We are looking among 9 crystals of space group I-42m for one with a band gap of 2.468 eV, give or take 0.200 eV. Candidates are calculated one by one with r2SCAN+D3(BJ)-ATM in the unnamed plane-wave code.

We already have the volume per atom of every candidate from earlier calculations. The table sums it up.

```
candidate   volume per atom (Å³)
BaLi2GeSe4                 25.40
BaCaHf2O6                  13.64
GeSn3S8                    25.17
SrCaTi2O6                  11.47
In4GeSb2Se                 32.06
Cu2ZnSnS4                  19.57
BaCaSn2O6                  13.25
GaTlCu2S4                  20.10
BaSrZr2O6                  14.30
```

The choice is guided by earlier results for crystals of space group I-42m, where a larger volume per atom usually came with a smaller band gap. We start with Cu2ZnSnS4. Its band gap is 0.371 eV. Too low. Next is SrCaTi2O6, whose volume per atom is smaller at 11.47 Å³, and it gives 2.608 eV. That matches the target of 2.468 eV, and the search ends with this crystal.